In this exercise, we search 8 crystals of two elements for one with a longitudinal speed of sound of 3.22 km/s, to within 0.09 km/s. Each candidate is calculated separately with MACE-MPA-0 in MACE.

The following table gives the known mean atomic mass for each candidate.

| candidate | structure | mean atomic mass (u) |
|---|---|---|
| CoRh | Amm2 | 80.9 |
| ZrZn2 | cubic Laves | 74.0 |
| ScPd | CsCl type | 75.7 |
| Cd3Pd | Cu3Au type | 110.9 |
| Nb5Mo3 | P4/mmm | 94.0 |
| GeSn | zinc blende | 95.7 |
| ZrPb2 | Cmcm | 168.5 |
| InAs | zinc blende | 94.9 |

Among crystals of two elements, earlier results show the longitudinal speed of sound mostly falling as the mean atomic mass rises: a higher mean atomic mass usually means a lower longitudinal speed of sound. This guides the search. Starting with InAs, we get a longitudinal speed of sound of 3.88 km/s. We need a lower result, which points to a higher mean atomic mass. GeSn, with 95.7 u, gives 3.73 km/s. The result is above the target. We therefore pick a crystal with a higher mean atomic mass, Cd3Pd (110.9 u), and get 3.37 km/s. Since we are above the target, we move to a higher mean atomic mass and try ZrPb2, with a mean atomic mass of 168.5 u. This gives 3.19 km/s. That meets the target of 3.22 km/s within the tolerance, so this is the crystal we wanted.